### Which pressure gives HfSi5SnC5 (P3m1) the wanted lattice parameter c

The target is a lattice parameter c of 17.850 Å for HfSi5SnC5 (P3m1), within 0.020 Å, and the setting to find is the pressure. The runs used PBEsol in VASP. Settings other than 0, 5, 10 and 15 GPa cannot be run.

Starting at 0 GPa gives 17.992 Å. The value so far is too high. Since pressure usually shortens the lattice parameters, the next run was 10 GPa, which gave 17.704 Å.

The last two runs give a linear estimate of about 4.9 GPa. The next run is at 5 GPa, the nearest setting, and gives 17.837 Å. The result is within the tolerance. The search is finished after three runs.